Among 12 crystals of space group Cm, one with a volume per atom of 29.065 Å³, within 0.600 Å³, is sought. Each candidate gets its own rev-vdW-DF2 calculation in VASP.

Candidates with their known mean atomic mass:

```json
[
  {"candidate": "Sn3Se4S2", "mean atomic mass (u)": 82},
  {"candidate": "AlBPN", "mean atomic mass (u)": 21},
  {"candidate": "Nb3WTeSe4S3", "mean atomic mass (u)": 84},
  {"candidate": "BaMnAsCl", "mean atomic mass (u)": 76},
  {"candidate": "TaW3Se3S5", "mean atomic mass (u)": 94},
  {"candidate": "Ga2InSe3", "mean atomic mass (u)": 82},
  {"candidate": "Bi6Te3SeS5", "mean atomic mass (u)": 125},
  {"candidate": "MgGe2SnO4", "mean atomic mass (u)": 44},
  {"candidate": "HfSeS", "mean atomic mass (u)": 97},
  {"candidate": "BiSb5Te9", "mean atomic mass (u)": 131},
  {"candidate": "Ga4Se3S", "mean atomic mass (u)": 68},
  {"candidate": "TiWS4", "mean atomic mass (u)": 60}
]
```

For crystals of space group Cm, earlier calculations found a larger volume per atom mostly where the mean atomic mass is higher. The next candidate is picked on that basis.

Starting with TiWS4: 18.222 Å³. Since the value is too low, Bi6Te3SeS5 is tried next for its higher mean atomic mass of 125 u. It gives 29.253 Å³. That matches the target of 29.065 Å³ within the tolerance. Search done after two runs.